For GaCuO2 (R-3m), the lattice parameter a is to be brought to 3.1332 Å within 0.0100 Å by choosing the share of Ga replaced by Sc. Runs use PET-OMAD-S in UPET 0.3.1. No setting other than 0, 33.3, 66.7 and 100 % can be run.

At 0 %, the first calculation gives 2.9713 Å. The first run used the setting at one end of the range, and its value was too low. Only settings on one side remain, so 33.3 % is next. It gives 3.0460 Å. Drawing a straight line through the last two results puts the target near 72 %. At 66.7 %, the nearest available, the value is 3.1297 Å. That is within the tolerance, so the search ends here.

The runs so far, listed in the order in which they were carried out.

```
share replaced (%)   a (Å)
0                   2.9713
33.3                3.0460
66.7                3.1297
```